## Locating a target minimum direct gap among crystals that contain aluminium

One candidate at a time, the minimum direct gap of 8 crystals that contain aluminium is calculated with DD-r2SCANH in VASP until one lies within 0.1 eV of 2.3 eV. Relaxation of the crystal structures had been done beforehand with HSE06.

Each candidate's mean atomic mass, known beforehand, appears in the table below.

| candidate | mean atomic mass (u) |
|---|---|
| AlWO4 (C2/m) | 45.80 |
| Al2CuAsSe2 (I-4m2) | 58.40 |
| Al2O3 (R-3c) | 20.39 |
| Al2CuAsTe2 (I-4m2) | 74.61 |
| Al2GeSe (I-42d) | 51.39 |
| AlAgO2 (R-3m) | 41.71 |
| Al3B3SbP2N3 (P31m) | 28.26 |
| AlAuTe2 (I-42d) | 119.79 |

For crystals that contain aluminium, earlier results point to a link: a higher mean atomic mass usually comes with a smaller minimum direct gap. The search uses this as a guide.

The first candidate is Al2CuAsSe2, with a minimum direct gap of 2.0 eV.

The value lies below the target, so the search turns to a lower mean atomic mass and takes AlWO4, at 45.80 u. This gives 2.8 eV.

The last two results, joined by a straight line, point to a mean atomic mass near 53.67 u. Next is Al2GeSe, whose mean atomic mass of 51.39 u is closest, and it gives 2.1 eV.

After three runs, the screen ends without a match. Going by the results so far and the rule that guided the search, the wanted crystal should have a mean atomic mass between 45.80 u and 51.39 u, yet none of the untried candidates falls in that range. The closest result was that of Al2GeSe, with 2.1 eV.